Take 12 crystals of space group P6/mmm that contain boron. We're looking for a heat capacity at 300 K of 21.3 J/(K·mol of atoms), to within 0.1 J/(K·mol of atoms). We compute one candidate at a time, with PET-OMAD-S in UPET.

Here is what earlier calculations give for the volume per atom of each candidate.

\begin{tabular}{lr}
\hline
candidate & volume per atom (Å³) \\
\hline
Y3ZrB8 & 11.334 \\
AlB2 & 8.455 \\
Mg3TiB8 & 9.158 \\
NbB2 & 9.111 \\
HfTi3B8 & 8.759 \\
ScB2 & 9.828 \\
VB2 & 7.662 \\
Hf3TaB8 & 9.525 \\
MgB2 & 9.486 \\
TaB2 & 9.035 \\
YRu3B2 & 12.835 \\
Hf3AlB8 & 9.463 \\
\hline
\end{tabular}

Here is a useful trend. Among crystals of space group P6/mmm that contain boron, when the volume per atom is larger, the heat capacity at 300 K is mostly higher too. Earlier results show this. We follow it.

Let's begin with Hf3AlB8. We get 16.6 J/(K·mol of atoms).

Below target. Next is YRu3B2, whose volume per atom is larger, at 12.835 Å³. We get 21.3 J/(K·mol of atoms).

That is within the tolerance of the target. So we have found it, after two runs.